Goal: find the share of Ti replaced by Zr at which TiSiGe (F222) has a mean nearest-neighbour distance of 2.6946 Å (±0.0060 Å). All runs used r2SCAN in the unnamed code. Runs are only available at 0, 25, 50, 75 and 100 %.

I started at 0 % and got 2.5776 Å. Since the starting run used an extreme setting and fell short, everything left lies on one side of it. 25 % is next and gives 2.5946 Å. Right direction, but not far enough, so next is 50 %: 2.6371 Å.

The last two runs, joined by a straight line, put the target near 84 %. The closest available, 75 %, gives 2.6527 Å. That moved the right way but too little. At 100 % I get 2.6935 Å. This is within the tolerance, and the search is done.